Screening films that contain phosphorus for a crystal with a given maximum atomic spin moment

The task is to pick, from 10 films that contain phosphorus, a crystal with a maximum atomic spin moment of 2.18 μB within 0.20 μB. We calculate the maximum atomic spin moment with PBEsol in VASP 6.6.1, one candidate at a time. We begin from the density of states near the Fermi level of each candidate, known from earlier calculations and shown in the table below.

| candidate | crystal structure | film | DOS within 0.2 eV of the Fermi level (states/eV per atom) |
|---|---|---|---|
| CaFe2P2(100) | I4/mmm | 7.6 Å | 0.720 |
| FeCoP(001) | Pnma | 6.5 Å | 0.792 |
| CsMn2P2(101) | I4/mmm | 10.9 Å | 0.607 |
| FeCo2WP2(100) | Pmn2_1 | 3.6 Å | 1.011 |
| GdY2P3(001) | – | 8 Å, Y at the surface | 0.089 |
| BaMn2P2(101) | – | 11 Å, P at the surface | 0.696 |
| Ce2PTe(001) | – | 12 Å, P at the surface | 3.632 |
| MnCoP(010) | Pnma | 5.1 Å | 0.656 |
| GdZr2P3(001) | – | 8 Å, Zr at the surface | 0.424 |
| Mn2PtRuP2(100) | Pmn2_1 | 5.4 Å | 0.669 |

The choice is guided by a trend seen in earlier results for films that contain phosphorus: a higher density of states near the Fermi level mostly comes with a smaller maximum atomic spin moment.

For GdZr2P3(001), the first candidate, the result is 6.78 μB. Being above the target, this points to a higher density of states near the Fermi level, so we try Ce2PTe(001) at 3.632 states/eV per atom. It yields 0.97 μB. Being below the target, this points to a lower density of states near the Fermi level, so we try FeCo2WP2(100) at 1.011 states/eV per atom. It yields 2.08 μB. This is the crystal we wanted, and the search ended after three runs.